# Finding the pressure that gives CS2 (rutile) the wanted band gap

The question is at which pressure the band gap of CS2 (rutile) reaches 2.875 eV, within 0.030 eV. We answer it with r2SCAN+rVV10 calculations in the unnamed plane-wave code. The set of possible runs is limited to 0, 0.5, 1, 1.5 and 2 GPa.

Our first setting is 0 GPa, and it gives 3.091 eV.

So the opening run was at the edge of the range, and it gave too high a value. There is no room to go further out, which means every remaining candidate is on one side. We take 1 GPa next and get 2.722 eV.

A linear estimate from the last two points puts the target near 0.59 GPa. So we go to 0.5 GPa, the closest available setting, and get 2.889 eV.

So the result falls within the tolerance, and the search is finished after three runs.